We asked at which biaxial strain in the (0001) plane the mean nearest-neighbour distance of HfMoS4 (P-6m2) reaches 2.464 Å, to within 0.001 Å, and answered this with PBE+D3(BJ) calculations in GPAW 26.7.0. Runs could be performed only at -1.5, -1, -0.5 and 0 %.

At 0 %, the first calculation yields 2.478 Å.

At this point the value is too high. It is known that stretching a crystal usually moves its atoms apart. Following this, we chose −1 %, which gives 2.468 Å.

Fitting a straight line to the last two points gives an estimate of about −1.40 %. The next run is at the nearest available setting, −1.5 %, and gives 2.464 Å.

This is within the tolerance of the target, and the search ends here.

To make the procedure easier to follow, the runs described above are listed here in the order they were made.

| strain (%) | mean nearest-neighbour distance (Å) |
|---|---|
| 0 | 2.478 |
| −1 | 2.468 |
| −1.5 | 2.464 |